### The formation energy of crystals that contain hafnium and the selection of a candidate

Which of 12 crystals that contain hafnium has a formation energy of -0.830 eV/atom, within 0.090 eV/atom, is settled here by calculating the candidates one after another with rMS-RPBEl in VASP 6.6.1.

Values of the mean nearest-neighbour distance, known from earlier calculations, are collected below for all candidates.

| candidate | mean nearest-neighbour distance (Å) |
|---|---|
| HfTi2C3 (Immm) | 2.1970 |
| HfS2 (Pca2_1) | 2.5254 |
| HfGeO4 (Cmmm) | 1.9503 |
| Zr2HfTiS4O4 (C2) | 2.1147 |
| Hf2Co (I4/mcm) | 2.6672 |
| Sc2HfN3 (P-3m1) | 2.2468 |
| Zr2HfTiS2O6 (C2) | 2.0298 |
| Zr2HfTiS6O2 (C2) | 2.2136 |
| Zr2HfTiO8 (C222) | 2.0251 |
| Mg2HfGeSe6 (R3) | 2.6287 |
| Zr2HfTiS8 (C222) | 2.4815 |
| Ba2HfTaO6 (Fm-3m) | 2.2290 |

Earlier results for crystals that contain hafnium show that those with a larger mean nearest-neighbour distance mostly have a higher formation energy. This guides the choice among the candidates. The first candidate is Ba2HfTaO6, with a formation energy of -2.955 eV/atom. Too low a result points to a larger mean nearest-neighbour distance, and Hf2Co, at 2.6672 Å, is calculated next, yielding -0.302 eV/atom. A straight line through the last two results puts the target at a mean nearest-neighbour distance of about 2.5800 Å. Of the candidates left, Mg2HfGeSe6 comes nearest at 2.6287 Å, and it gives -0.809 eV/atom. With this result inside the tolerance, the search among crystals ends after three runs.